### Adjusting pressure to obtain a given lattice parameter a for Ge (P6_3/mmc)

The aim is to find, by calculation with SevenNet-0 in SevenNet, the pressure for which the lattice parameter a of Ge (P6_3/mmc) equals 4.0072 Å within 0.0080 Å. Calculations are available at 0, 1.5, 3 and 6 GPa and at no other settings.

A first calculation is made at 0 GPa and returns 4.0522 Å. With the current result too high, the next step follows from the fact that pressure usually shortens the lattice parameters. That step is 1.5 GPa, and its value is 4.0042 Å.

This lies within the tolerance of the target, and the search ends after two runs. An interpolation between the runs places the exact value of 4.0072 Å at about 1.41 GPa.